**Looking among films that contain caesium for one with a given density of states near the Fermi level**

Among 8 films that contain caesium, I looked for one with a density of states near the Fermi level of 0.84 states/eV per atom (within 0.04 states/eV per atom), calculating the candidates one after another with PBEsol in the unnamed plane-wave code. Here are the values of mean nearest-neighbour distance for the candidates, all from earlier calculations:

| candidate | crystal structure | film | mean nearest-neighbour distance (Å) |
|---|---|---|---|
| CsRbSbCl6(111) | – | 12 Å, Cs at the surface | 2.74 |
| CsCd4As3(11-20) | R-3m | 6.7 Å | 2.78 |
| CsCuBrCl2(100) | Cmcm | 7.2 Å | 2.62 |
| CsAgF3(100) | I4/mcm | 6.3 Å | 2.21 |
| CsKRhF6(10-10) | – | 10 Å, Cs at the surface | 2.12 |
| CsKNF(100) | – | 7 Å, K at the surface | 2.30 |
| CsSeO4(001) | I4_1/amd | 3.6 Å | 1.94 |
| Cs2NF(100) | Imm2 | 5.6 Å | 2.47 |

Earlier results for films that contain caesium show that those with a larger mean nearest-neighbour distance mostly have a lower density of states near the Fermi level, which helps guide the choice of the next candidate. First up is CsSeO4(001), with a result of 1.55 states/eV per atom. As the result lies above the target, the search continues with CsKNF(100), where the mean nearest-neighbour distance is larger at 2.30 Å, and obtains 0.84 states/eV per atom. This is the one we were after, which ends the search after two runs.